The task is to find the biaxial strain in the (001) plane at which OsO2 (rutile) has a c-axis product of resistivity and mean free path of 15.481 ×10⁻¹⁶ Ω m², to within 0.300 ×10⁻¹⁶ Ω m². The calculations use PBEsol in the unnamed plane-wave code. Only the following settings are available for runs: 0, +1, +2 and +3 %.

Starting at +2 %, we find 11.821 ×10⁻¹⁶ Ω m². The value is below the target. With only one run we do not yet know the direction, so we try 0 % and obtain 16.102 ×10⁻¹⁶ Ω m². The target lies between the results at 0 % and +2 %, so we try +1 %, which lies between them. It gives 14.656 ×10⁻¹⁶ Ω m². The available settings 0 % and +1 % are neighbours, and the target of 15.481 ×10⁻¹⁶ Ω m² lies between their results, yet neither result is within the tolerance. The closest of the two is 0 %, with 16.102 ×10⁻¹⁶ Ω m². A straight line between the two results reaches the target at about +0.4 %.

It helps to see all the runs together. The table gives them in the order in which they were done.

```
strain (%)  c-axis product of resistivity and mean free path (×10⁻¹⁶ Ω m²)
2                                                                   11.821
0                                                                   16.102
1                                                                   14.656
```